My goal was a density of 3.146 g/cm³ for Li5GaTeN2 (P4/mmm), within 0.005 g/cm³, by adjusting the biaxial strain in the (001) plane. I did the calculations in VASP at the PBEsol level. The settings available to me are -1, -0.5, 0, +0.5 and +1 %, and nothing in between.

Starting at +0.5 %, I got a value of 3.082 g/cm³. The last result was too low, and since stretching a crystal usually lowers its density, -0.5 % was the sensible next setting. That run gave 3.134 g/cm³. The direction was right but the step too small, so the next run was at -1 %, which gave 3.161 g/cm³. I could not find a setting within the tolerance. The target, 3.146 g/cm³, lies between what I got for -1 % and for -0.5 %, which are next to each other in the list. -0.5 % is closer, with 3.134 g/cm³, and linear interpolation suggests the target would be reached near -0.72 %.